The target was a density of 7.949 g/cm³ for WMoTe2S2 (P-6m2), with a tolerance of 0.030 g/cm³, and the setting to find was the biaxial strain in the (0001) plane. All runs used PBE+D3(BJ) in GPAW. Runs were possible at 0, +1.5, +3 and +4.5 % and at no other settings.

The starting point was +3 %, and the run there gave 7.788 g/cm³. With the result too low, I used the fact that stretching a crystal usually lowers its density to pick the side of the next step. +1.5 % gave 7.965 g/cm³. The result was within the tolerance, which ended the search after two runs. Between the runs, an interpolation put the exact value of 7.949 g/cm³ at around +1.64 %.